## Crystals of space group C2 screened by minimum direct gap

Task: among 9 crystals of space group C2, find one whose minimum direct gap is 1.234 eV, within 0.200 eV. The minimum direct gap comes from r2SCAN calculations in VASP, done one at a time. The structures come from an earlier relaxation with PBEsol.

The table below gives the mean atomic mass of each candidate, known in advance.

```
candidate    mean atomic mass (u)
TiSi2O6                     22.23
ZrSiGe2O8                   32.71
YScSi2O7                    27.46
TiSn3Se2S6                  62.86
ZrSi2O6                     27.04
Sc2GaInB2N6                 31.68
AuAsP2O7                    40.53
HfSi2O6                     36.74
Si4Sn                       46.21
```

For crystals of space group C2, earlier results show that the minimum direct gap is mostly smaller where the mean atomic mass is higher. This helps in choosing which candidate to try. First comes ZrSi2O6, with a minimum direct gap of 6.079 eV. Too high. The search moves to a higher mean atomic mass and takes TiSn3Se2S6 (62.86 u). Its result is 0.370 eV. The value lies below the target, so the next candidate needs a lower mean atomic mass. Si4Sn, with 46.21 u, gives 1.305 eV. This crystal meets the target, which ends the search after three runs.